Selecting from crystals of space group P4mm by shear modulus

To find a shear modulus of 106 GPa, within 3 GPa, among 11 crystals of space group P4mm, we calculate the shear modulus of single candidates in turn, with MACE-MPA-0 in MACE 0.3.16.

Earlier calculations give the following values of volume per atom for the candidates.

| candidate | volume per atom (Å³) |
|---|---|
| AlInCoRu | 14.4 |
| NbAlCoCu | 13.4 |
| Sr2Pd4SbAs2P | 20.7 |
| WSiGe | 14.4 |
| Mn2Ni3Pt3 | 13.5 |
| LaY7H8O8 | 12.9 |
| Th2AsIO2 | 21.1 |
| Zr2HfTaN4 | 11.8 |
| Ta4CBr | 17.0 |
| TaCo3Ru3Mo | 13.4 |
| NbCr2WN2 | 11.0 |

A useful guide comes from earlier results for crystals of space group P4mm. Those with a larger volume per atom mostly have a lower shear modulus, so we pick candidates with this in mind. The search opens with Th2AsIO2. Its shear modulus is 49 GPa. We fall short of the target, so the next candidate is Ta4CBr, with a smaller volume per atom of 17.0 Å³. Its result is 46 GPa. The result for Ta4CBr moved away from the target, against the rule of thumb, so the volume per atom is not all that counts. We continue the search. Since we are below the target, we choose a crystal with a smaller volume per atom. Zr2HfTaN4, at 11.8 Å³, gives 105 GPa. This value is within the tolerance, so this crystal is the one we wanted.